This entry records a search over share of In replaced by Al for In6As5P (Cm). The target is a band gap of 1.480 eV, within 0.010 eV, and each run is a PBE calculation in Quantum ESPRESSO. The available runs cover 0, 33.3, 66.7, 83.3 and 100 % and nothing in between.

I start at 33.3 % and get 0.325 eV.

The result lies below the target. I do not yet know which way to go, so I try 66.7 %, which gives 1.071 eV.

A linear estimate gives about 85 %. The nearest available setting is 83.3 %, and there the value is 1.454 eV.

That moved toward the target without reaching it. Next is 100 %, further on, which gives 1.483 eV.

This result meets the target within the tolerance, and four runs were enough.